## Picking a crystal by its band gap among crystals that contain thorium

We search 12 crystals that contain thorium for a band gap of 1.65 eV, within 0.10 eV, calculating one candidate after another with LDA in VASP.

We already have the formation energy for all candidates from earlier calculations. Here they are.

| candidate | structure | formation energy (eV/atom) |
|---|---|---|
| Th2AsIO2 | P4mm | −2.819 |
| ThPd2Ge2 | I4/mmm | −0.862 |
| ThOs2Ge2 | I4/mmm | −0.473 |
| Th2TeN2 | I4/mmm | −2.045 |
| ThS3 | P2_1/m | −1.646 |
| ThO2 | Pnma | −4.206 |
| Th2Se3S3 | Pm | −1.475 |
| ThSe3 | P2_1/m | −1.329 |
| Th2SeN2 | I4/mmm | −2.119 |
| ThY3N4 | Pm-3m | −2.049 |
| ThSi2 | I4_1/amd | −0.658 |
| ThO2 | fluorite | −4.342 |

In earlier results for crystals that contain thorium, the band gap was mostly smaller where the formation energy was higher. This tells us which candidate to try next. We start with Th2TeN2: 1.46 eV. That is too low, so the next pick has a lower formation energy: Th2SeN2, at −2.119 eV/atom. It gives 1.69 eV. So this crystal is the one we were looking for.